### Matching a target substitution energy within point defects in crystals that contain antimony

A crystal is sought among 10 point defects in crystals that contain antimony whose substitution energy lies within 0.060 eV of 2.882 eV. The candidates are calculated in turn with PBE+D3(BJ), run in the unnamed plane-wave code. For each candidate, the table lists the change in volume per atom obtained in earlier calculations.

```
candidate	crystal structure	defect	change in volume (%)
SbAs7	Pm	Ge-doped, cell of 32 atoms	0.09
BiSb3Te6	P1	I-doped, cell of 30 atoms	0.67
InSb3Te6	R3m	Cl-doped, cell of 40 atoms	0.13
BiSb3Te4S2	R3m	N-doped, cell of 30 atoms	-1.89
InSbTe2S	R3m	Bi-doped, cell of 35 atoms	0.20
Bi2Sb4Te9	Cm	P-doped, cell of 30 atoms	-2.53
BiSbTe2Se	R3m	P-doped, cell of 35 atoms	-1.31
NbSbS4	P-6m2	P-doped, cell of 24 atoms	1.97
Sb2TeSe	P3m1	S-doped, cell of 48 atoms	-0.43
BiSbTeSe2	R3m	Br-doped, cell of 35 atoms	0.73
```

For point defects in crystals that contain antimony, earlier results suggest that a larger change in volume per atom usually comes with a lower substitution energy, so the choice follows that trend.

First, I-doped BiSb3Te6 is calculated, with a substitution energy of -0.148 eV.

A candidate with a smaller change in volume per atom should bring the value up. The next one is N-doped BiSb3Te4S2, whose change in volume per atom is -1.89 %, and it gives 2.865 eV.

With a result this close to 2.882 eV, this crystal is the one looked for, and the search is complete.